Target: a Young's modulus of 102.86 GPa, within 5.00 GPa, from a pool of 10 crystals of space group P2_1/m. Each run covers one candidate, using SevenNet-0 in SevenNet. For each candidate, the volume per atom from earlier calculations is as follows.

| candidate | volume per atom (Å³) |
|---|---|
| Ni2SiGe | 12.894 |
| CoPt3Si4 | 14.547 |
| Pd2SiGe | 15.755 |
| Zr2TiN3 | 11.470 |
| NiPdSiGe | 14.469 |
| PdPtSiGe | 16.033 |
| NiPdSi2 | 13.738 |
| Pt2SiGe | 16.278 |
| EuZnAlP2 | 20.260 |
| NbVC | 12.913 |

For crystals of space group P2_1/m, earlier results mostly pair a larger volume per atom with a lower Young's modulus. Candidates are picked with this in mind. Starting from Pd2SiGe, the calculated Young's modulus is 59.36 GPa. Too low. Moving to a smaller volume per atom, we try NiPdSiGe (14.469 Å³) and get 73.19 GPa. The linear estimate from the last two results is a volume per atom of about 11.710 Å³. Zr2TiN3, with 11.470 Å³, is nearest among those left and gives 288.60 GPa. A linear estimate based on the last two results gives a volume per atom of about 14.056 Å³. Of the remaining crystals, NiPdSi2 is closest at 13.738 Å³, and its result is 99.80 GPa. Here the search ends, since this is the crystal that was looked for.